Finding the biaxial strain in the (0001) plane that gives Ti3Co3SiGe2 (P-6) a set mean nearest-neighbour distance

The aim is to find the biaxial strain in the (0001) plane that gives Ti3Co3SiGe2 (P-6) a mean nearest-neighbour distance of 2.4428 Å, to within 0.0020 Å. We run calculations with PBE in CP2K to find it. The runs are limited to -2, -1, 0, +1 and +2 %.

We begin with a run at 0 %. It gives 2.4248 Å. The result was too low, so the setting had to change. From physics, stretching a crystal usually moves its atoms apart. This points to +1 %, which gave 2.4349 Å. We draw a straight line through the last two results. It meets the target at about +1.8 %. So we run at +2 %, the closest available setting, and get 2.4440 Å. This is within the tolerance of the target, so the search ends.

Every run from the steps above appears in the table below, with the first run at the top.

<table>
<tr><th>strain (%)</th><th>mean nearest-neighbour distance (Å)</th></tr>
<tr><td>0</td><td>2.4248</td></tr>
<tr><td>1</td><td>2.4349</td></tr>
<tr><td>2</td><td>2.4440</td></tr>
</table>